We want the strain along [100] under uniaxial stress at which BaSn2PbO6 (P4/mmm) has a uniaxial stress of -1.31 GPa, to within 0.20 GPa, and we find it with PBEsol calculations in VASP 6.6.1. Results can be obtained for -1, -0.5, +0.5 and +1 % and nothing in between.

The search opens at -1 %, with a result of -2.47 GPa. Physics gives a clear hint here, since more stretching needs more tensile stress. As the value so far is too low, the next step is -0.5 %, which yields -1.21 GPa.

This meets the target of -1.31 GPa within the tolerance, so no further runs are needed. In all, the search took two runs. If we interpolate between the runs, exactly -1.31 GPa falls at about -0.540 %.